To find the share of In replaced by Pb that brings the lattice parameter b of InFe (P6/mmm) to 9.4438 Å (tolerance 0.0200 Å), we ran a series of r2SCAN calculations in the unnamed code. Within this study, runs can be made at 0, 16.7, 50, 83.3 and 100 % and at no other setting.

Starting from 0 %, we obtain 9.1920 Å. 16.7 % was tried next, because the first run, made at the end of the range of settings, gave a value that was too low and left candidates on one side only. It gave 9.2212 Å. That step was correct in direction but too short. At 83.3 %, further on, the result is 9.4442 Å. This lies within the tolerance, and the search for 9.4438 Å ended after three runs.